Finding the strain along [0001] under uniaxial stress that gives CrIn2O6 (P-31m) a specified mean nearest-neighbour distance

The task is to find the strain along [0001] under uniaxial stress at which the mean nearest-neighbour distance of CrIn2O6 (P-31m) reaches 1.9069 Å, within 0.0004 Å. This is answered by calculations with PBEsol in VASP. Calculations can be carried out only at the following settings: -3, -1.5, 0, +1.5 and +3 %.

A first run is made at 0 %. It gives 1.9104 Å. The current value is too high. It is known that stretching a crystal usually moves its atoms apart, so the search continues with -3 %, which yields 1.9066 Å. The target is thus met within the tolerance, and the search concludes after two runs.